The task is to find the share of Sb replaced by P at which the volume per atom of ScSb (rock salt) reaches 18.0 Å³, within 0.3 Å³, using PBEsol calculations in VASP. Only the settings 0, 25, 50, 75 and 100 % were available for the runs.

At 25 %, the first run yields 23.0 Å³.

A second run at 50 % is needed, because the value is too high and one point alone does not show the direction. It gives 21.4 Å³.

The direction was right, the distance not. At 75 %, further on, the result is 19.8 Å³.

Moving in the right direction but falling short, the search continues at 100 %, which gives 18.1 Å³.

Here the target of 18.0 Å³ is met within the tolerance, after four runs in total.